## Locating a wanted Debye temperature among crystals that contain oxygen

The task is to find, among 13 crystals that contain oxygen, a crystal whose Debye temperature lies within 10 K of 359 K. Candidates are calculated one after the other with SevenNet-0 in SevenNet.

The following table lists the volume per atom of each candidate, taken from earlier calculations.

| candidate | structure | volume per atom (Å³) |
|---|---|---|
| La2RuBiO6 | R3 | 15.3 |
| CdO | rock salt | 13.7 |
| Os2As2O7 | Fd-3m | 11.8 |
| Zn4S3O | P-43m | 18.0 |
| Li3AgO3 | P4_2/mnm | 11.1 |
| BaSrO4 | Amm2 | 20.1 |
| Ti2MnNi3O8 | R-3m | 11.0 |
| LuScSi2O7 | C2 | 12.2 |
| NbSbO5 | Cmc2_1 | 14.7 |
| Zr2GeO6 | C222 | 23.1 |
| Mg2Cu3O5 | Imm2 | 11.0 |
| KSrNb2O6 | P4/mmm | 13.5 |
| AlIn2Cu3O6 | C2/m | 12.9 |

Since earlier results for crystals that contain oxygen show that those with a larger volume per atom mostly have a lower Debye temperature, the volume per atom of each candidate offered a guide to where its Debye temperature would lie.

For the first candidate, Ti2MnNi3O8, the calculated Debye temperature is 496 K.

The result lies above the target. The next candidate therefore has a larger volume per atom: La2RuBiO6, at 15.3 Å³, which gives 217 K.

The last two results, joined by a straight line, point to a volume per atom of about 13.1 Å³. Running AlIn2Cu3O6 (12.9 Å³), the nearest remaining, gives 359 K.

With this, the search has found the crystal it was looking for after three runs.